Aim: to find the strain along [001] under uniaxial stress at which the density of Rh (fcc) reaches 12.88 g/cm³, within 0.01 g/cm³. Method: HISS calculations in the unnamed plane-wave code. Only the settings -3, -2, -1 and 0 % are available for the calculations.

First setting: 0 %. Result: 12.78 g/cm³.

The current result is too low. It is known that stretching a crystal usually lowers its density, so the search moves to −2 %, where the value is 12.88 g/cm³.

This is within the tolerance, and the search ends.